### Volume per atom of SnPb4Se5 (I4/mmm) as a function of biaxial strain in the (001) plane

At which biaxial strain in the (001) plane does the volume per atom of SnPb4Se5 (I4/mmm) reach 30.52 Å³, within 0.10 Å³? PBE calculations in VASP 6.6.1 are used to find out. The accessible settings are limited to -2, -1, 0, +1 and +2 %.

The search begins at 0 %, with a result of 29.64 Å³. The current value is too low. It is known that stretching a crystal usually gives it more volume. Accordingly, +1 % comes next and yields 30.17 Å³. A straight line through the last two runs reaches the target at about +1.7 %. The nearest available setting is +2 %, which gives 30.71 Å³. No setting meets the target. Adjacent settings +1 % and +2 % give results on either side of 30.52 Å³, neither within the tolerance. With 30.71 Å³, +2 % is the closer of the two. A linear estimate between them places the target at about +1.6 %.